The aim was to find the biaxial strain in the (010) plane at which the volume per atom of Al4Ga3As5P2 (Cm) reached 21.741 Å³, within 0.040 Å³. This was determined by calculations with PBEsol in VASP. No settings other than -3, -2, -1 and 0 % could be used for the runs.

Starting at 0 %, the calculation gave a value of 22.065 Å³. The current value was too high, and because stretching a crystal usually gives it more volume, the search turned to the side this implied. At -1 % the result was 21.762 Å³. The value was within the tolerance, so the search concluded after two runs.